Searching crystals with the half-Heusler structure for a target net spin moment per atom

We look for a crystal with a net spin moment per atom of 0.75 μB, give or take 0.08 μB, among 16 crystals with the half-Heusler structure. Each candidate is calculated in turn with PBEsol in VASP 6.6.1.

From earlier calculations, the volume per atom of each candidate is already known. The values are listed below.

```
candidate  volume per atom (Å³)
NiReGe                    14.54
GdPtBi                    24.90
MnPtAs                    17.32
AlCoPt                    15.82
AlCoRu                    15.05
MnCoSi                    12.75
HfCoSi                    15.58
ErAgSn                    24.78
LiTbSi                    19.32
GdAuSn                    24.88
TbNiSb                    20.60
CoRuSi                    13.38
PdMoSi                    16.70
NiMoSi                    14.16
GdPtSb                    23.62
VNiSi                     13.27
```

Among crystals with the half-Heusler structure, a larger volume per atom mostly goes with a larger net spin moment per atom, according to earlier results. This guided which candidate to try next.

For MnPtAs, the first candidate, the calculated net spin moment per atom is 1.33 μB.

Since the value is too high, the next choice is NiMoSi, with a smaller volume per atom of 14.16 Å³. Its result is 0.44 μB.

A linear estimate from the last two results gives a volume per atom of about 15.26 Å³. The closest remaining candidate is AlCoRu, at 15.05 Å³. It gives 0.70 μB.

Since this crystal meets the target, we stop here.